For HfSeS (P2_1/m), the strain along [001] under uniaxial stress is sought at which the minimum direct gap equals 1.481 eV to within 0.005 eV. The runs are done with G0W0@PBE in VASP 6.6.1. Structures used here come from an earlier relaxation with PBE+D3(BJ). The available settings are limited to -1.6, -0.8, 0, +0.8 and +1.6 %.

The search starts at -1.6 %, which gives 1.380 eV. With the extreme setting, the first result was too low. The search therefore continued on the one remaining side with -0.8 %, which gave 1.423 eV. A linear estimate points to roughly +0.28 %, so the next run is at the nearest setting, 0 %. It gives 1.463 eV. Still short of the target after a step in the right direction, the search moves on to +1.6 %: 1.493 eV. A linear estimate from the last two results puts the target near +0.96 %. The closest setting is +0.8 %, which gives 1.480 eV. This is within the tolerance. The search ends after five runs.